Locating the biaxial strain in the (0001) plane at which Al2GaInO6 (R3) reaches a target band gap

We want to find the biaxial strain in the (0001) plane at which Al2GaInO6 (R3) has a band gap of 3.030 eV, give or take 0.030 eV. The runs use WC in SIESTA. Before these calculations, the structures were relaxed with a different method, PBE. We can run the calculation at -1.2, 0, +1.2 and +2.4 %, and at no other setting.

The first run, at 0 %, gives 2.894 eV.

This is too low, and one run does not tell us which way to go, so a second run is made at +2.4 %. It gives 2.510 eV.

Following a straight line through the last two runs leads to roughly −0.8 %. The closest available setting, −1.2 %, yields 3.041 eV.

That is close enough to the target of 3.030 eV, and the search stops after three runs.